## Share of Sb replaced by Bi as a control on the volume per atom of Ge2Sb2Se5 (Cm)

The task was to find the share of Sb replaced by Bi that brought the volume per atom of Ge2Sb2Se5 (Cm) to 26.151 Å³, within 0.070 Å³. Calculations were done with PBEsol in VASP. The available runs covered 0, 25, 50, 75 and 100 % and no other settings.

We started at 0 %, which gave 25.427 Å³. Because the first run, at an extreme setting, already gave a value that was too low, the search could only move in one direction. 25 % came next and gave 25.806 Å³. Following a straight line through the previous two runs to about 48 %, we ran at the nearest setting, 50 %, and obtained 26.172 Å³. It was within the tolerance, so the search stopped there.